# Finding a wanted minimum optical phonon frequency among crystals that contain iron

Using VASP 6.6.1 with r2SCAN, we go through 12 crystals that contain iron, one at a time, to find a minimum optical phonon frequency of 123.77 cm⁻¹ within 6.00 cm⁻¹. The candidates and their mean atomic mass, which is known in advance, are as follows.

```
candidate           mean atomic mass (u)
InFeAsN (P3m1)                     64.90
NbFe3 (Fm-3m)                      65.11
FeS2 (Pnnm)                        39.99
Fe3Si (Cu3Au type)                 48.91
Fe3Sn (Cu3Au type)                 71.56
Fe3Ge (Cu3Au type)                 60.04
AlFe3 (Fm-3m)                      48.63
BaFe2As2 (I4/mmm)                  79.77
MnFe (WC type)                     55.39
Fe3Pd (Cu3Au type)                 68.49
Ba2TaFeO6 (Fm-3m)                  60.74
FeAu3 (Cu3Au type)                161.69
```

Among crystals that contain iron, a higher mean atomic mass has mostly gone with a lower minimum optical phonon frequency in earlier results, which helps us decide what to try.

For BaFe2As2, the first candidate, we obtain 91.99 cm⁻¹. That is too low, so the next candidate should have a lower mean atomic mass: InFeAsN, with 64.90 u. It gives 27.38 cm⁻¹. With InFeAsN, the result went the wrong way, so the mean atomic mass clearly is not the whole story. We keep searching. With the result below the target, the next choice is FeS2, which has a lower mean atomic mass of 39.99 u. Its result is 211.68 cm⁻¹. Linear estimate from the last two results: a mean atomic mass of about 51.87 u. The nearest remaining candidate is Fe3Si, with 48.91 u, and it gives 228.27 cm⁻¹. The result for Fe3Si moved away from the target, against the rule of thumb, so the mean atomic mass is not all that counts. The search goes on. We need to come down, so we try a higher mean atomic mass: Ba2TaFeO6 at 60.74 u, which gives 125.98 cm⁻¹. That lies close enough to 123.77 cm⁻¹, so this is the crystal the search was meant to find.